Which of these 12 crystals of two elements has a density of 2.3 g/cm³, within 0.5 g/cm³? Each candidate is calculated in turn, with PET-OMAD-S in UPET.

The mean atomic mass of each candidate is already known:

```
candidate	mean atomic mass (u)
MgS2 (R-3m)	29.48
SiO2 (C222_1)	20.03
RhRu2 (Cmcm)	101.68
Ge3P4 (Fd-3m)	48.83
TaW2 (I4/mmm)	182.88
LaB6 (Pm-3m)	29.11
PdSi (Pmmn)	67.25
BaO2 (I4/mmm)	56.44
TaAs (rock salt)	127.94
TiW2 (Cmmm)	138.52
MoO3 (Pnna)	35.99
Si7Sn (Amm2)	39.41
```

Among crystals of two elements, earlier results link the two properties. When the mean atomic mass is higher, the density is mostly higher. The choice follows this.

First candidate: TaAs, giving 12.0 g/cm³. The last result is too high. So a crystal with a lower mean atomic mass is next: Si7Sn, with 39.41 u. It gives 3.0 g/cm³. By a linear estimate the target lies at a mean atomic mass near 32.52 u. Among those left, MgS2 is closest (29.48 u). Its result: 2.4 g/cm³. That is close enough to 2.3 g/cm³. This crystal is the answer.